We want to know the biaxial strain in the (111) plane for which the in-plane stress of KNbH3 (cubic perovskite) comes to -1.62 GPa within 0.20 GPa. Calculations with PET-OMAD-S, carried out in UPET 0.3.1, will tell us. You are limited to the settings -2, -1, +1 and +2 %, and no runs can be made at values in between.

As a starting point we take +2 %, and the result is 1.57 GPa.

Our current result is too high, and we know that more stretching needs more tensile stress. This tells us which side of the range to search, and the next run, with -1 %, gives -0.62 GPa.

The linear estimate based on the last two runs is about -2.4 %. Since -2 % is the nearest setting we have, we run there and find -1.60 GPa.

Since the value now falls within the tolerance, no further runs are needed, and the search finishes after three runs.